For YSc2InO6 (R32), the mean nearest-neighbour distance depends on the pressure. We look for the setting that gives 2.0613 Å, within 0.0020 Å, using PBEsol in GPAW. Runs can only be made at 0, 4, 8 and 16 GPa.

The search begins at 0 GPa, and this run gives 2.0665 Å. Here the result is too high. Since pressure usually brings the atoms closer together, we can tell where to look rather than guess. The next run uses 8 GPa, and it yields 2.0441 Å. Since the target falls between the values at 0 GPa and 8 GPa, we try 4 GPa, a setting in between. The result is 2.0548 Å. No available setting meets the target. Between the neighbours 0 GPa and 4 GPa the result crosses 2.0613 Å, but both miss it by more than the tolerance. The nearer one is 0 GPa, which gives 2.0665 Å. Drawing a straight line between them, we would expect the target at about 1.8 GPa.

The table below lists every run described above, in the order in which it was made.

| pressure (GPa) | mean nearest-neighbour distance (Å) |
|---|---|
| 0 | 2.0665 |
| 8 | 2.0441 |
| 4 | 2.0548 |